Calculations with PBEsol in the unnamed plane-wave code are used to search 11 crystals of space group I4/mmm for a maximum zone-centre phonon frequency without LO shift of 227.4 cm⁻¹, within 20.0 cm⁻¹. One candidate is calculated at a time.

The mean atomic masses of the candidates are known beforehand and are tabulated below.

| candidate | mean atomic mass (u) |
|---|---|
| YSc2InN4 | 43.7 |
| LaGa2Pd2 | 98.2 |
| Ta3Pd2 | 151.1 |
| Mo2Pb3O7 | 77.1 |
| TaNbGe | 115.5 |
| Hf2WC3 | 96.1 |
| Ti4CN3 | 30.7 |
| Pd2W | 132.2 |
| YC2 | 37.6 |
| NiCu2Ru | 71.7 |
| Zr2HfCN2 | 66.8 |

Among crystals of space group I4/mmm, a higher mean atomic mass has in earlier results mostly gone with a lower maximum zone-centre phonon frequency without LO shift. The choice of candidates is guided accordingly. Starting with Ti4CN3, the calculation yields a maximum zone-centre phonon frequency without LO shift of 652.6 cm⁻¹. The result lies above the target, so NiCu2Ru is taken next because of its higher mean atomic mass of 71.7 u. It gives 272.6 cm⁻¹. Drawing a straight line through the two most recent results gives a mean atomic mass of roughly 76.6 u. Among those left, Mo2Pb3O7 (77.1 u) is nearest and yields 621.9 cm⁻¹. Against the expected tendency, Mo2Pb3O7 gives a result further from the target. The mean atomic mass evidently does not determine the outcome on its own, and the search proceeds. With the result too high, a candidate with a higher mean atomic mass is selected, namely TaNbGe at 115.5 u. It yields 254.4 cm⁻¹. The linear estimate based on the last two results corresponds to a mean atomic mass of approximately 118.3 u. The next candidate is therefore Pd2W, with 132.2 u, which gives 218.6 cm⁻¹. This crystal meets the target of 227.4 cm⁻¹ within the tolerance and is the one sought.